Task: among 8 films that contain tellurium, find one with an ionisation energy of 5.258 eV ± 0.050 eV. Candidates are calculated one by one with PBE+D3(BJ) in VASP 6.6.1. Relaxation of the structures had been done with PBE in advance. The table below lists the band gap for each candidate, as obtained in earlier calculations.

| candidate | crystal structure | film | band gap (eV) |
|---|---|---|---|
| CdSnTe3(11-20) | R3m | 8.7 Å | 0.76 |
| Bi2TeO2(101) | I4/mmm | 11.5 Å | 0.57 |
| Zn3TeSeS(010) | Cm | 4.1 Å | 2.53 |
| ZnHgTeSe(11-20) | R3m | 8.8 Å | 1.05 |
| AlCuTe2(110) | I-42d | 8.6 Å | 0.99 |
| SrCaTeS(11-20) | R3m | 8.8 Å | 2.03 |
| CdTe(110) | zinc blende | 9.4 Å | 1.40 |
| Cd2TeSe(11-20) | P3m1 | 9.1 Å | 1.48 |

The selection was guided by earlier results for films that contain tellurium, according to which those with a larger band gap mostly have a higher ionisation energy.

First run, AlCuTe2(110): ionisation energy 5.019 eV. This is too low, so a crystal with a larger band gap is taken next: CdTe(110), with 1.40 eV. It gives 5.310 eV. This is too high, so a crystal with a smaller band gap is taken next: ZnHgTeSe(11-20), with 1.05 eV. It gives 5.291 eV. This matches the target within the tolerance, and the search ends with this crystal.